The biaxial strain in the (0001) plane is sought at which AlP (wurtzite) has a volume per atom of 21.496 Å³ (tolerance 0.050 Å³). Runs are done with GFN1-xTB in tblite. Only -1, 0, +1 and +2 % are available as settings for the runs.

Starting at +1 %, the result is 21.838 Å³.

The result so far is too high, and stretching a crystal usually gives it more volume. On that basis the search continues with 0 %, which returns 21.505 Å³.

This agrees with the target within tolerance, which ends the search.